The question is which strain along [110] under uniaxial stress gives AlAs (zinc blende) a mean nearest-neighbour distance of 2.4550 Å, allowing 0.0010 Å. It is settled by AM05 calculations in Quantum ESPRESSO 7.5. The data cover the settings -3.6, -2.4, -1.2 and 0 % and no others.

Starting at −2.4 % yields 2.4463 Å. So far the result is too low, and stretching a crystal usually moves its atoms apart. The search therefore moves to −1.2 %, which gives 2.4548 Å. That result meets the target of 2.4550 Å within the tolerance, so no further runs are needed.